## A screen of crystals of space group I-4m2 that contain sulfur for a chosen band gap

We screened 10 crystals of space group I-4m2 that contain sulfur for a band gap of 1.38 eV, within 0.10 eV, by calculating one candidate at a time with PBE in FLEUR MaX-R8.1. All calculations used structures previously relaxed with PBEsol. The following table contains the mean atomic mass of all candidates, which was known in advance.

\begin{tabular}{lr}
\hline
candidate & mean atomic mass (u) \\
\hline
CdSn4S5 & 74.8 \\
ZnHg2SeS2 & 101.6 \\
MgZn2Se2S & 57.5 \\
Zn2HgSe2S & 86.9 \\
HfSeSN2 & 63.5 \\
ZnCd2S3 & 64.4 \\
GeSb2S4 & 63.5 \\
SnPbSeS & 109.2 \\
Mg4CdS5 & 37.0 \\
Mg3Se2S & 43.8 \\
\hline
\end{tabular}

Earlier results for crystals of space group I-4m2 that contain sulfur showed that those with a higher mean atomic mass mostly had a smaller band gap. This trend guided the choice of candidates.

The search started with ZnHg2SeS2 and obtained 0.00 eV. As the result was too low, CdSn4S5 followed, with a lower mean atomic mass of 74.8 u. It gave 0.00 eV. This result was too low, so a crystal with a lower mean atomic mass was taken next: Mg3Se2S, with 43.8 u, gave 2.81 eV. From a straight line through the two latest results, the target was expected near a mean atomic mass of 59.6 u. We therefore calculated MgZn2Se2S, with 57.5 u, and obtained 1.96 eV. A linear estimate from the last two results indicated a mean atomic mass of about 66.8 u. The nearest remaining candidate, ZnCd2S3 (64.4 u), yielded 1.36 eV. After five runs, ZnCd2S3 was found to meet the target, with 1.36 eV.